At which pressure does the lattice parameter a of Si (diamond) reach 5.33 Å, within 0.01 Å? Calculations with PBEsol in VASP answer this. Sampling is restricted to 0, 1.5, 3, 4.5 and 6 GPa, with nothing in between.

With 0 GPa as the starting point, the value is 5.44 Å. So far the result is too high. Because pressure usually shortens the lattice parameters, the search turns to 1.5 GPa. The run there gives 5.41 Å. By a linear estimate, the target lies at about 5.5 GPa. Running at the nearest setting, 6 GPa, yields 5.33 Å. The target of 5.33 Å is met within the tolerance, and the search is complete after three runs.